Calculations with SevenNet-l3i5 in SevenNet 0.13.0 are used to determine the strain along [010] under uniaxial stress at which LaLuO3 (Pnma) reaches a uniaxial stress of 3.207 GPa, allowing a deviation of 0.400 GPa. Calculations are available only at -3, -1.5, +1.5 and +3 %, so the answer can be given only in terms of these settings.

At -1.5 %, the initial run produces -2.414 GPa.

It is established that more stretching needs more tensile stress. As the value found up to this point is too low, the search continued at +1.5 %, where the calculation gave 2.147 GPa.

The last step went in the right direction but not far enough, so the next run is made further on, at +3 %, giving 4.029 GPa.

Since the target of 3.207 GPa falls between the results at +1.5 % and +3 %, two adjacent settings, and neither is within the tolerance, the search concludes without a match. The nearer of the two is +3 %, which gave 4.029 GPa, and a linear interpolation suggests that the target would be reached near +2.3 %.